Aim: find the pressure at which CdS (P6_3mc) has a density of 4.94 g/cm³ (tolerance 0.02 g/cm³). Method: PET-MAD-S 1.6, run in UPET. We are restricted to 0, 1.5, 3 and 4.5 GPa. Any other setting cannot be run.

At 0 GPa the result is 4.73 g/cm³. The result is too low, and pressure raises the density. Moved to 1.5 GPa accordingly, which gives 4.84 g/cm³.

Drawing a straight line through the last two points puts the target near 2.9 GPa. The closest setting on offer is 3 GPa. Result: 4.95 g/cm³. This is close enough to 4.94 g/cm³, so the search ends here, after three runs.